## Screening crystals that contain niobium for a target formation energy

Which of the 11 crystals that contain niobium reaches a formation energy of -0.64 eV/atom, within 0.10 eV/atom? To answer this, PBE calculations in SIESTA 5.4.2 are run for one candidate at a time.

Each candidate's volume per atom, known from earlier calculations, appears in the following table.

```
candidate   structure  volume per atom (Å³)
TaNbSi2Ge2         Cm                 15.75
TaNbAsP          Imm2                 16.93
HfTiNb2O8          Cm                 12.84
TaNb3P4            Cc                 16.03
Ta2NbCN2           Cm                 11.80
NbW2Mo           P2/m                 16.50
ScNbGe2          Amm2                 18.28
TiNb        CsCl type                 17.58
TaNbO5           Pmm2                 14.22
TiNbIr2O8        Cmmm                 11.16
TiTaNb2Re4       P2/m                 16.11
```

Among crystals that contain niobium, a larger volume per atom has mostly gone with a higher formation energy in earlier results. The choice of candidates follows this trend.

A first calculation, for NbW2Mo, yields a formation energy of -0.06 eV/atom. The value lies above the target, so the search turns to a smaller volume per atom and takes TaNbSi2Ge2, at 15.75 Å³. This gives -0.30 eV/atom. A straight line through the last two results puts the target at a volume per atom of about 14.69 Å³. Of those left, TaNbO5 comes nearest (14.22 Å³), and it gives -2.83 eV/atom. Here the screening comes to an end with no hit. The rule behind the search, together with the results so far, calls for a volume per atom between 14.22 Å³ and 15.75 Å³, and the list of untried candidates holds none in that range. With -0.30 eV/atom, the value for TaNbSi2Ge2 was the closest.